The pressure that gives Al2PN (P3m1) a chosen lattice parameter a

The task is to find a pressure for Al2PN (P3m1). At that pressure, the lattice parameter a should be 3.456 Å, within 0.009 Å. Calculations with PBE in Quantum ESPRESSO answer this. The settings at which a calculation may be performed are restricted to 0, 5, 10, 15 and 20 GPa.

Start at 0 GPa. The result is 3.505 Å.

So far the result was too high. It is known that pressure usually shortens the lattice parameters. That pointed to 10 GPa as the next setting. The run gave 3.405 Å.

A linear estimate from the last two runs points to about 4.9 GPa. The run at 5 GPa is the nearest possible. Its value is 3.451 Å.

This is within the tolerance. The search ends here.